The target was a strain normal to the plane of -1.18 %, within 0.30 %, for Pt3IrSi4 (Pm), to be reached by choosing the biaxial strain in the (010) plane. The calculations were done with r2SCAN in VASP. Only -2.4, -1.2, +1.2 and +2.4 % were available as settings for the runs.

The first run, at -2.4 %, gave 2.70 %.

At this point the result was too high. It is known that a crystal that is stretched in a plane usually gets thinner across it, so the search moved to -1.2 %. This gave 1.37 %.

From the last two runs, a linear estimate placed the target near +1.1 %. The closest setting that could be used was +1.2 %, where the value was -1.27 %.

The result matched the target of -1.18 % within the tolerance, and no further runs were made.